My aim in this section is to find the pressure at which NiPtSi2 (Pmc2_1) attains a mean nearest-neighbour distance of 2.28 Å, to within 0.01 Å. The calculations were done with optB86b-vdW, using VASP 6.6.1. The available data are limited to the settings 0, 5, 10 and 15 GPa.

The run at 5 GPa, with which I began, gives 2.31 Å. The value so far is too high. Since pressure usually brings the atoms closer together, I move to 15 GPa, which gives 2.28 Å. At 15 GPa the result, 2.28 Å, meets the target. The search is therefore complete after two runs.